Using PET-MAD-S 1.6+D3(BJ) in UPET 0.3.1, we search for the biaxial strain in the (0001) plane at which the mean nearest-neighbour distance of WMoSe2S2 (P3m1) lies within 0.001 Å of 2.454 Å. Runs are available only at -0.75, 0, +0.75 and +1.5 %, and no intermediate settings may be used.

At +1.5 %, the starting point, the result is 2.461 Å. At this stage the value is too high. It is known that stretching a crystal usually moves its atoms apart, and so the setting 0 % should bring the value closer to the target. The run gives 2.449 Å. A linear estimate from the last two points puts the target at roughly +0.63 %, so the next run is at +0.75 %, the nearest setting we can use. It yields 2.455 Å. This is within the tolerance of the target, so the search ends here.